### Which of the crystals of space group Pmc2_1 that contain germanium meets a target density of states near the Fermi level

We look for the crystal among 8 crystals of space group Pmc2_1 that contain germanium whose density of states near the Fermi level is 0.21 states/eV per atom, within 0.01 states/eV per atom, and calculate the density of states near the Fermi level of one candidate at a time with PBE in SIESTA 5.4.2. Previous calculations fix the volume per atom of every candidate. The table below gathers these results.

| candidate | volume per atom (Å³) |
|---|---|
| CoNiSiGe | 12.759 |
| TiPtSiGe | 16.417 |
| PdIrGe2 | 16.470 |
| NiPtSiGe | 14.739 |
| PtIrGe2 | 16.521 |
| IrRuGe2 | 15.447 |
| NiIrSiGe | 14.301 |
| Pt2SiGe | 16.336 |

For crystals of space group Pmc2_1 that contain germanium, earlier results link a larger volume per atom to a lower density of states near the Fermi level in most cases, and the search relies on this link. A calculation for PtIrGe2, the first candidate, yields 0.18 states/eV per atom. Too low, so we pick a crystal with a smaller volume per atom. The choice is Pt2SiGe, at 16.336 Å³, which gives 0.25 states/eV per atom. Too high, so we pick a crystal with a larger volume per atom. The choice is PdIrGe2, at 16.470 Å³, which gives 0.21 states/eV per atom. This crystal is the one the search looks for, so the search ends.